Screening crystals of space group Cm by shear modulus

The task was to find, among 11 crystals of space group Cm, one whose shear modulus was 19.02 GPa within 2.00 GPa. Candidates were calculated one at a time with PBEsol in the unnamed code. Earlier calculations had given the mean nearest-neighbour distance for every candidate, as listed below.

| candidate | mean nearest-neighbour distance (Å) |
|---|---|
| Si7Ge4C | 2.23 |
| Al2Ga2SbAs2P | 2.43 |
| Al2GaSb2As | 2.53 |
| Al3AsP2 | 2.38 |
| Zn2Cd4Te3Se3 | 2.56 |
| CaCu2SiSeS3 | 2.26 |
| Al5BP6 | 2.20 |
| ZrHf2Pb3O9 | 2.11 |
| ScAl2In3N6 | 1.98 |
| Al5GaAs3P3 | 2.39 |
| CdCu2SiSeO3 | 1.90 |

The choice was guided by earlier results for crystals of space group Cm: a larger mean nearest-neighbour distance mostly went with a lower shear modulus. The search began with Al2Ga2SbAs2P, at 39.05 GPa. The value exceeded the target, so we moved to a larger mean nearest-neighbour distance and took Zn2Cd4Te3Se3 (2.56 Å), which gave 17.05 GPa. With this result the crystal was identified, and the search was complete.